The goal is a maximum zone-centre phonon frequency without LO shift of 442 cm⁻¹, with a tolerance of 20 cm⁻¹, among 14 crystals that contain gallium. We work through them one by one with PET-OMAD-S calculations in UPET.

We can start from what earlier calculations tell us, namely the mean nearest-neighbour distance of each candidate:

| candidate | mean nearest-neighbour distance (Å) |
|---|---|
| CaGa (Cmcm) | 2.881 |
| AlGa2SbAs2 (I-4m2) | 2.500 |
| GaInP2 (R3m) | 2.404 |
| AlGa2As2N (I-4m2) | 2.245 |
| GaPt (P2_13) | 2.588 |
| ScTaGa2Si2 (C2) | 2.662 |
| Sc2GaBiN4 (C2/m) | 2.189 |
| Ga3InSb3As (R3m) | 2.580 |
| ZnGa2Te4 (I-4) | 2.636 |
| LiGa (Fd-3m) | 2.665 |
| Zn5Ga3 (R-3m) | 2.669 |
| GaRh (CsCl type) | 2.587 |
| GaIn5As6 (P31m) | 2.560 |
| Ba2GaPO6 (Pmm2) | 1.906 |

Among crystals that contain gallium, a larger mean nearest-neighbour distance has mostly gone with a lower maximum zone-centre phonon frequency without LO shift in earlier results, so we can use the mean nearest-neighbour distance as a guide.

The first candidate is GaPt, which gives 223 cm⁻¹.

The value is below the target, so we move to GaInP2, with its smaller mean nearest-neighbour distance of 2.404 Å. It gives 345 cm⁻¹.

A straight line through the last two results puts the target at a mean nearest-neighbour distance of about 2.258 Å. Of the crystals left, AlGa2As2N comes nearest with 2.245 Å, and it gives 452 cm⁻¹.

This result falls within the tolerance, which makes this crystal the one being looked for.